Finding the pressure that gives CdPbAs2 (P-4m2) a target maximum zone-centre phonon frequency without LO shift

Using PET-MAD-S 1.6 in UPET, I searched for the pressure that gives CdPbAs2 (P-4m2) a maximum zone-centre phonon frequency without LO shift of 216.78 cm⁻¹, within 2.00 cm⁻¹. My calculations cover 0, 2, 4 and 8 GPa and nothing else.

I start at 0 GPa, which gives 197.72 cm⁻¹.

The first run uses the setting at one end of the range and gives a value that is too low. Only settings on one side remain, so 2 GPa comes next. It gives 210.49 cm⁻¹.

Still short of the target, though on the right track, I continue to 8 GPa and obtain 241.59 cm⁻¹.

A straight line through the last two runs reaches the target at about 3.2 GPa. The nearest available setting is 4 GPa, which gives 221.70 cm⁻¹.

I could not find a setting within the tolerance. 2 GPa and 4 GPa are adjacent settings whose results bracket 216.78 cm⁻¹, yet both miss it. 4 GPa comes closest, at 221.70 cm⁻¹. Interpolating linearly between them puts the target at about 3.1 GPa.